### Search of crystals of space group I-4m2 for a wanted elastic constant C13

Among 12 crystals of space group I-4m2, which one reaches an elastic constant C13 of 127.1 GPa, within 5.0 GPa? Candidates are calculated one by one with PBEsol in the unnamed code.

Here is the volume per atom for each candidate, taken from earlier calculations:

```
candidate    volume per atom (Å³)
AlGa2In2Sb5                30.999
LuScAs2O8                  12.039
BaMgGa3                    22.999
ZrHfTi2N4                  10.550
TaWO4                      11.125
Mg2Zn3SeS4                 21.101
TiAlN                      11.678
VWC                        11.623
In2CuPSe2                  24.529
HfTaNb2C4                  11.257
SiC                        10.529
ZrHfO4                     14.057
```

Going by earlier results for crystals of space group I-4m2, those with a larger volume per atom mostly have a lower elastic constant C13. This guides which one to try.

1. The first candidate is AlGa2In2Sb5, and its elastic constant C13 comes out as 36.0 GPa.
2. To bring the value up, Mg2Zn3SeS4 is next, as its volume per atom is smaller (21.101 Å³). The result is 56.1 GPa.
3. Too low. Moving to a smaller volume per atom, the next candidate is TiAlN at 11.678 Å³, giving 129.2 GPa.

It falls within the tolerance, so the crystal has been found.